The aim is to find the pressure at which NbWSi3Ge (Cm) attains a density of 8.624 g/cm³ (tolerance 0.020 g/cm³). Calculations with r2SCAN in GPAW 26.7.0 are used to answer this. Only the settings 0, 2, 4 and 8 GPa are accessible to the calculations.

The first run, at 0 GPa, gives 8.316 g/cm³.

At this stage the result is too low. It is known that pressure raises the density. The search therefore moves to 2 GPa, where the value is 8.400 g/cm³.

The straight line through the previous two results meets the target at about 7.3 GPa. Taking the nearest available setting, 8 GPa, the value obtained is 8.637 g/cm³.

This meets the target within the tolerance. The search concludes after three runs.